**A step-by-step search among crystals that contain indium for a target band gap**

Here is our question. Which of 10 crystals that contain indium has a band gap of 0.63 eV, within 0.06 eV? We calculate the band gap for one candidate at a time, using HSE06@PBE in GPAW 26.7.0. Keep in mind how the structures were prepared. They were relaxed earlier with PBE+D3(BJ).

Before starting, look at the mean atomic mass. The table gives it for all candidates.

| candidate | mean atomic mass (u) |
|---|---|
| InAlN2 (P3m1) | 42 |
| GaInTe2 (P6_3mc) | 110 |
| In2BrClO2 (Pmm2) | 63 |
| Ga2In4Se3S3 (Cm) | 78 |
| In2PBr (Pmn2_1) | 85 |
| Ga3In9TeSe9S2 (P31m) | 89 |
| InAlN2 (Amm2) | 42 |
| Ga6In2Se5S3 (P3m1) | 71 |
| Ga3In5Se6S2 (P3m1) | 83 |
| In8Se5S3 (Pm) | 88 |

The mean atomic mass is a good guide here. For crystals that contain indium, earlier results show that a higher mean atomic mass mostly means a smaller band gap. We choose candidates with this in mind.

Let us begin with Ga2In4Se3S3. Its band gap is 1.81 eV.

The value lies above the target. The next candidate should have a higher mean atomic mass. GaInTe2 has 110 u, and it gives 0.59 eV.

This crystal fits. The search is over.